Uniaxial stress of Mg2Zn3Cd3O8 (P3m1) as a function of strain along [0001] under uniaxial stress

We want to know the strain along [0001] under uniaxial stress at which Mg2Zn3Cd3O8 (P3m1) has a uniaxial stress of 2.8 GPa, to within 0.3 GPa. The runs below were done with MACE-MPA-0 in MACE 0.3.16. Results can be looked up for the settings -2.4, -1.2, +1.2 and +2.4 %, but not for any intermediate setting.

A first calculation at -2.4 % yields -2.4 GPa. We know that more stretching needs more tensile stress. With the value too low, the next run uses +1.2 % and gives 1.4 GPa. Drawing a straight line through the last two results, we expect the target at about +2.5 %. The run at +2.4 %, the nearest setting we can use, gives 2.9 GPa. This meets the target within the tolerance. In total the search took three runs.